## Finding the pressure that gives Ga2SeS2 (P-3m1) a chosen lattice parameter c

The aim is to find the pressure for which Ga2SeS2 (P-3m1) has a lattice parameter c of 9.494 Å, with a tolerance of 0.010 Å. Each run is a calculation with PBE+D3(BJ) in the unnamed code. Results can be looked up for the settings 0, 0.5, 1, 1.5 and 2 GPa, but not for any intermediate setting.

At 1.5 GPa, the first run gives 9.373 Å. At this point the result is too low. It is known that pressure usually shortens the lattice parameters. The search therefore continues with 0.5 GPa, and the value becomes 9.499 Å. With this result the target of 9.494 Å is met, and the search ends. Between the runs, the value should pass exactly 9.494 Å at about 0.540 GPa, judging by interpolation.